Goal: a Debye temperature of 330 K (within 3 K) for NaScAg2As2 (P-62m), to be reached by adjusting the share of As replaced by P. All runs used PET-MAD-S 1.6 in UPET. Only the settings 0, 33.3, 50, 83.3 and 100 % were available for runs.

Run 1 was made at 0 % and gave 274 K. The first run had used a setting at one end of the range, and its result was too low. Only settings on one side were left, so 50 % came next. It gave 307 K. Fitting a straight line to the last two runs gave about 85 %. The closest setting on hand, 83.3 %, was run next and gave 322 K. Right direction, too short a step. Continued to 100 %: 331 K. That met the target within the tolerance. The search was closed after four runs. Interpolating between runs, exactly 330 K would have been reached at about 98.1 %.